Target: a mean nearest-neighbour distance of 1.865 Å for Ta3VO10 (Pm), within 0.002 Å. Setting to vary: pressure. Each value is calculated with MACE-MPA-0 in MACE 0.3.16. Only 0, 5, 10, 15 and 20 GPa can be used as settings.

At 0 GPa, the first run gives 1.881 Å. The current result is too high. We know that pressure usually brings the atoms closer together. So we move to 5 GPa. The result there is 1.874 Å. The last two runs define a straight line. It meets the target at roughly 11.4 GPa. At 10 GPa, the nearest setting, we get 1.864 Å. The tolerance is met, and no further run is needed.